To determine which of 9 crystals of space group Pm-3m that contain oxygen has a minimum optical phonon frequency of 152.71 cm⁻¹ (tolerance 4.00 cm⁻¹), successive PBEsol calculations were performed in the unnamed code, one candidate at a time. The mean atomic mass of every candidate is known in advance and is given in the following table.

```
candidate  mean atomic mass (u)
Lu4O                      143.2
Y3InO                      79.5
Y3GaO                      70.5
Mg3ZnO4                    25.3
Sr3GaO                     69.7
Ca3MgO                     32.1
Y3AlO                      61.9
Ti4O                       41.5
La3InO                    109.5
```

In previous work on crystals of space group Pm-3m that contain oxygen, crystals with a higher mean atomic mass were found for the most part to have a lower minimum optical phonon frequency. This observation informed the order in which candidates were examined. Sr3GaO was calculated first, with a minimum optical phonon frequency of 72.73 cm⁻¹. To raise the value, a candidate with a lower mean atomic mass was selected. Mg3ZnO4, with 25.3 u, gave 180.89 cm⁻¹. A straight line through the last two results places the target at a mean atomic mass of about 36.9 u. Of the remaining candidates, Ti4O (41.5 u) comes closest, and it gave 207.45 cm⁻¹. The calculation for Ti4O moved the result in the wrong direction, showing that other factors besides the mean atomic mass play a part. The search went on. To lower the value, a candidate with a higher mean atomic mass was selected. Y3AlO, with 61.9 u, gave 151.16 cm⁻¹. As the value lies within the tolerance, this is the crystal sought, found after four runs.